The aim is to identify, among 11 crystals that contain sulfur, one with a transverse speed of sound of 1.48 km/s within 0.06 km/s. The candidates are calculated one after the other with PET-OMat-S+D3(BJ) in UPET.

Earlier calculations provide the volume per atom for every candidate. These values are collected in the following table.

| candidate | structure | volume per atom (Å³) |
|---|---|---|
| Cd6Te2SeS3 | P31m | 28.765 |
| Zn3BeSeS3 | R3m | 18.695 |
| CdS | zinc blende | 25.193 |
| In4SeC2S | I-4 | 21.365 |
| Cd4Te2SeS | Pm | 30.676 |
| Hg2TeS | P3m1 | 30.510 |
| Cd2SeS | I-42d | 26.882 |
| Ga5CuS8 | P-42m | 20.181 |
| MgZn2HgSe2S2 | P1 | 23.258 |
| ZnBeCdHgS4 | Cm | 20.713 |
| Cd3Hg3Te4S2 | Pm | 31.689 |

Earlier results for crystals that contain sulfur show that those with a larger volume per atom mostly have a lower transverse speed of sound. This is used to guide the choice of candidates.

The calculation is first performed for Cd2SeS, yielding a transverse speed of sound of 1.71 km/s. This result is too high, so a crystal with a larger volume per atom is taken next: Cd6Te2SeS3, with a volume per atom of 28.765 Å³. It gives 1.49 km/s. This crystal is therefore the one that was sought, and the search ends.